**Isotopically pure lattice thermal conductivity at 300 K of InP (zinc blende) as a function of pressure**

Target: an isotopically pure lattice thermal conductivity at 300 K of 48.0 W/(m K) for InP (zinc blende), within 1.0 W/(m K). Setting varied: pressure. Method: PET-MAD-S 1.6+D3(BJ) in UPET. Only the settings 0, 1.5, 3 and 6 GPa can be used here, so any value in between has to be judged from these runs.

Run 1 is at 3 GPa and yields 61.3 W/(m K). That is too high, and a single run does not tell us which way to move. A second run at 0 GPa gives 71.3 W/(m K). Fitting a straight line to the last two runs gives about 7.0 GPa. The nearest available setting, 6 GPa, yields 47.6 W/(m K). That result is close enough to the target, and the search ends.